**Lattice parameter a of AlGaIn2As4 (P-42m) as a function of share of As replaced by P**

This search looks for the share of As replaced by P that gives AlGaIn2As4 (P-42m) a lattice parameter a of 5.8173 Å, with a tolerance of 0.0100 Å. All runs use PET-OMat-S+D3(BJ) in UPET. Runs are available only at 0, 25, 50, 75 and 100 %.

The first run, at 50 %, gives 5.7623 Å. Too low, but the direction is not yet known, so the next run is at 25 %. It gives 5.8237 Å. This is within the tolerance. The search ends after two runs.